Search over strain along [1-100] under uniaxial stress for a target mean nearest-neighbour distance in ZnCdTeSe (P3m1)

The aim is to find the strain along [1-100] under uniaxial stress for which ZnCdTeSe (P3m1) has a mean nearest-neighbour distance of 2.586 Å, with a tolerance of 0.001 Å. Each run is a calculation with PBE in CP2K 2026.2. Keep in mind that runs exist for -4.5, -3, -1.5 and 0 % only.

At 0 %, the first run gives 2.595 Å. At this point the result is too high. It is known that stretching a crystal usually moves its atoms apart. The search therefore continues with −3 %, and the value becomes 2.581 Å.

A straight line through the last two runs reaches the target at about −1.9 %. The nearest setting available is −1.5 %, which gives 2.586 Å. With this result the target of 2.586 Å is met, and the search ends.